### Search over biaxial strain in the (111) plane for a target band gap in NaMnH3 (cubic perovskite)

This entry tracks a search over biaxial strain in the (111) plane for NaMnH3 (cubic perovskite). The target is a band gap of 0.234 eV within 0.004 eV, and each run uses PBEsol in GPAW. Runs can be done at -0.75, 0, +0.75 and +1.5 % only.

A first run is made at 0 % and gives 0.216 eV. The value lies below the target. Since one run cannot tell which direction helps, a second is made at +0.75 %, with 0.234 eV. That is within tolerance, so the search stops here.